We seek, among 11 crystals of two elements, a crystal with a mean nearest-neighbour distance of 2.34 Å to within 0.02 Å. Each candidate is calculated in turn with PBEsol, using the unnamed plane-wave code. The table below lists the mean atomic mass, already known, for each of the candidates.

| candidate | mean atomic mass (u) |
|---|---|
| Cu2Rh (Immm) | 76.67 |
| InPd (WC type) | 110.62 |
| InCu (P4/nmm) | 89.18 |
| AlCu3 (I4/mmm) | 54.41 |
| Nb2W3 (I4/mmm) | 147.47 |
| CoS2 (Pa-3) | 41.02 |
| TiP (rock salt) | 39.42 |
| AgRh (P3m1) | 105.39 |
| ZnF2 (Pbcn) | 34.46 |
| PbSe (rock salt) | 143.09 |
| MoP2 (Pa-3) | 52.63 |

For crystals of two elements, earlier results suggest a simple guide: a higher mean atomic mass usually comes with a larger mean nearest-neighbour distance. The choice of candidates follows this rule.

1. The first candidate is InPd, whose mean nearest-neighbour distance comes out as 2.76 Å.
2. Being too high, this points towards a lower mean atomic mass. The candidate MoP2, with a mean atomic mass of 52.63 u, gives 2.31 Å.
3. A straight line through the last two results puts the target at a mean atomic mass of about 56.50 u. Of the candidates left, AlCu3 comes nearest, with 54.41 u, and it gives 2.55 Å.

The search ends after three runs without a crystal that meets the requirement. Both the values obtained and the guiding rule indicate that a mean atomic mass between 52.63 u and 54.41 u would be needed, yet no untried candidate has a mean atomic mass in that range. Of the crystals examined, MoP2 came nearest, with 2.31 Å.